**Which of the point defects in crystals that contain boron reaches a wanted maximum gap near the Fermi level**

I look among 12 point defects in crystals that contain boron for one with a maximum gap near the Fermi level of 1.423 eV within 0.100 eV, calculating each candidate in turn with r2SCAN in VASP. For each candidate, the distance to the site's neighbours is available from earlier calculations:

```
candidate  crystal structure                      defect  mean distance to neighbours (Å)
BAs              zinc blende  Ga-doped, cell of 32 atoms                           2.3133
BN                  wurtzite  Se-doped, cell of 36 atoms                           1.8760
B5Sb2AsP2                R3m  Bi-doped, cell of 30 atoms                           2.2722
Al2BAs3                 P3m1  Si-doped, cell of 36 atoms                           2.5305
AlBN2                     Pm   C-doped, cell of 32 atoms                           1.6682
B3AsP2                  Imm2  Sn-doped, cell of 30 atoms                           2.2098
B2SbAs                   R3m  Si-doped, cell of 32 atoms                           2.3916
B3SbAs2                 P3m1  Se-doped, cell of 24 atoms                           2.1956
InBO3                   R-3c                    12.5% Si                           1.6029
B5As2P3                 Imm2   S-doped, cell of 30 atoms                           2.0242
B6AsP5                    Cm   S-doped, cell of 36 atoms                           1.9962
BPO4                     I-4  Sn-doped, cell of 48 atoms                           2.0710
```

Earlier results for point defects in crystals that contain boron show that those with a larger distance to the site's neighbours mostly have a smaller maximum gap near the Fermi level. I used this to choose among the candidates.

1. The first candidate is Ga-doped BAs, with a maximum gap near the Fermi level of 1.309 eV.
2. That is too low, so I take a crystal with a smaller distance to the site's neighbours next: Sn-doped B3AsP2, with 2.2098 Å. It gives 1.050 eV.
3. The result for Sn-doped B3AsP2 moved away from the target, against the rule of thumb, so the distance to the site's neighbours is not all that counts. I continue the search. To bring the value up, I pick Se-doped B3SbAs2, with a smaller distance to the site's neighbours (2.1956 Å), and get 0.486 eV.
4. Contrary to the rule of thumb, Se-doped B3SbAs2 took the value further from the target. The distance to the site's neighbours clearly does not decide everything, and I go on. Since the value is below the target, I choose S-doped B5As2P3, whose distance to the site's neighbours is smaller at 2.0242 Å. Its result is 1.127 eV.
5. A linear estimate gives a distance to the site's neighbours of about 1.9451 Å. The nearest remaining candidate is S-doped B6AsP5 with 1.9962 Å, and its result is 1.377 eV.

So this crystal is the one I was looking for, found after five runs.